Which share of Bi replaced by Sb brings the volume per atom of InBi (P4/nmm) to 30.2 Å³, within 0.1 Å³, was established by successive HSE06 calculations with the unnamed code. Calculations are available only at 0, 25, 50, 75 and 100 %, so the search is confined to these settings.

The search begins at 50 %, where the value is 29.8 Å³. This is too low, and a single run does not show in which direction to move, so a second calculation is made at 75 %. It gives 29.5 Å³. According to a linear estimate from the last two runs, the target lies near 17 %. At 25 %, the nearest setting available, the calculation yields 30.2 Å³. This lies within the tolerance, and the search ended there.

In the table below, the runs described above appear in the sequence in which they were performed.

| share replaced (%) | volume per atom (Å³) |
|---|---|
| 50 | 29.8 |
| 75 | 29.5 |
| 25 | 30.2 |